# Finding the biaxial strain in the (001) plane that gives Hf2Au (I4/mmm) a chosen density

Problem: find the biaxial strain in the (001) plane for which the calculated density of Hf2Au (I4/mmm) lies within 0.020 g/cm³ of 14.998 g/cm³. Method: PBE, in VASP 6.6.1. Only the following settings are available for runs: -1.5, -0.75, 0, +0.75 and +1.5 %.

We begin at 0 % and obtain 14.928 g/cm³. Our current result is too low. We know that stretching a crystal usually lowers its density, and this tells us to move to -1.5 %. There the value is 15.099 g/cm³. If the value changes linearly, the target lies at about -0.61 %. So we take -0.75 %, the nearest setting, and find 15.011 g/cm³. Since this is within the tolerance, the search is finished after three runs.

The following table gathers each run mentioned above, arranged in the order in which it was made.

| strain (%) | density (g/cm³) |
|---|---|
| 0 | 14.928 |
| -1.5 | 15.099 |
| -0.75 | 15.011 |